This search looked for a crystal among 8 crystals that contain hydrogen with a static permittivity of 8, within 1. The static permittivity was computed one candidate at a time, with PBEsol in VASP.

For each candidate, the band gap was known from earlier calculations. The values were as follows.

<table>
<tr><th>candidate</th><th>structure</th><th>band gap (eV)</th></tr>
<tr><td>CsH</td><td>rock salt</td><td>2.05</td></tr>
<tr><td>Ba4Sr2H3N3</td><td>C2/m</td><td>1.70</td></tr>
<tr><td>Li4PH</td><td>I4_1/a</td><td>1.08</td></tr>
<tr><td>Ca2OsH6</td><td>Fm-3m</td><td>2.62</td></tr>
<tr><td>Li8PH2N</td><td>I-4</td><td>1.43</td></tr>
<tr><td>Ba2H3NO6</td><td>P-62m</td><td>2.56</td></tr>
<tr><td>Mg4H5F3</td><td>Imm2</td><td>4.18</td></tr>
<tr><td>ScHO2</td><td>Pnma</td><td>4.68</td></tr>
</table>

Earlier results for crystals that contain hydrogen showed that those with a larger band gap mostly had a lower static permittivity, and this was used to guide the choice of candidates. The search began with Ba2H3NO6. Its static permittivity came out as 10. This was too high, so a crystal with a larger band gap was chosen next: Ca2OsH6, whose band gap was 2.62 eV. It gave 11. Against the rule of thumb, Ca2OsH6 took the result further from the target. The band gap was clearly not the only thing that counted, and the search went on. To bring the value down, a candidate with a larger band gap was needed. The choice was Mg4H5F3, at 4.18 eV, and its result was 8. The result was within the tolerance, so this crystal was the one looked for.